We want the shear strain between [110] and [001] at which NbAlRu2 (P4/mmm) has a Fermi velocity of 4.336 ×10⁵ m/s, to within 0.020 ×10⁵ m/s. The runs use LDA in VASP 6.6.1. The available settings are 0, +2.25, +4.5 and +6.75 %. There are no runs at any other setting.

Starting point: 0 %, which gives 4.516 ×10⁵ m/s. Too high at an extreme setting means the search can only move one way. The next run uses +4.5 % and returns 4.384 ×10⁵ m/s.

On a straight line through the last two results, the target sits at about +6.1 %. At +6.75 %, the nearest setting, we get 4.260 ×10⁵ m/s. So the target of 4.336 ×10⁵ m/s is bracketed by the neighbours +4.5 % and +6.75 %, yet both fall outside the tolerance. That ends the search with no setting found. +4.5 % is closest, giving 4.384 ×10⁵ m/s. On a straight line between the two, the target would sit at about +5.4 %.

The table below repeats each run from the text above, in chronological order.

| strain (%) | mean Fermi velocity (×10⁵ m/s) |
|---|---|
| 0 | 4.516 |
| 4.5 | 4.384 |
| 6.75 | 4.260 |